Screening crystals that contain gallium by elastic constant C11

Out of 11 crystals that contain gallium, we look for one with an elastic constant C11 of 87.0 GPa, within 8.0 GPa, and compute the elastic constant C11 one candidate at a time with MACE-MPA-0 in MACE 0.3.16.

From earlier calculations we already have the formation energy of each candidate, and we put them in a table.

| candidate | formation energy (eV/atom) |
|---|---|
| GaInSe3 (R3c) | -0.4162 |
| NaGa6Pd (P4/mmm) | -0.2780 |
| ScGaIn2O6 (P-6m2) | -2.2656 |
| GdGaO3 (R3c) | -2.7747 |
| Mn2GaTlNi4 (R-3m) | -0.0847 |
| LuGaGe (P-6m2) | -0.4803 |
| GaIn2As3 (P3m1) | -0.2568 |
| GaInO3 (R3m) | -1.4574 |
| GaIn2Sb3 (P3m1) | -0.1203 |
| Ga7BiAs3N3 (R3m) | -0.0767 |
| Sc5GaN6 (P-3m1) | -1.6404 |

We lean on a trend from earlier results. In crystals that contain gallium, the ones with a higher formation energy mostly show a lower elastic constant C11, and that tells us where to look. We begin with GaIn2Sb3 and get 74.7 GPa. Too low. We move to a lower formation energy and take GaIn2As3, whose formation energy is -0.2568 eV/atom. It gives 87.8 GPa. This crystal fits 87.0 GPa, and the search ends here after two runs.